The goal is the biaxial strain in the (001) plane at which Fe2CoPd (Cmmm) has a density of 9.349 g/cm³, to within 0.008 g/cm³. Each run uses PBEsol in VASP 6.6.1. Calculations can be done for 0, +0.5, +1 and +1.5 % and for no other setting.

The first run, at 0 %, gives 9.500 g/cm³.

So far the result is too high. We know that stretching a crystal usually lowers its density. That points to +1 %, which gives 9.397 g/cm³.

The linear estimate from the last two runs is about +1.47 %. We take +1.5 %, the nearest available, and obtain 9.344 g/cm³.

Close enough to the target of 9.349 g/cm³. The search ends after three runs.